Using MACE 0.3.16 with MACE-MPA-0, we determine the biaxial strain in the (001) plane at which the volume per atom of WB (I4_1/amd) comes to 10.555 Å³, allowing a tolerance of 0.020 Å³. Runs are limited to -1.6, -0.8, 0, +0.8 and +1.6 %, and no intermediate settings are available.

At 0 %, the starting point, the result is 10.467 Å³. Physically, stretching a crystal usually gives it more volume. As the value so far is too low, the next run was made with +1.6 %, which yields 10.647 Å³. The last two results define a straight line that meets the target at about +0.78 %. At +0.8 %, the nearest setting available, the value is 10.554 Å³. This agrees with the target of 10.555 Å³ within the tolerance, and the search ends after three runs.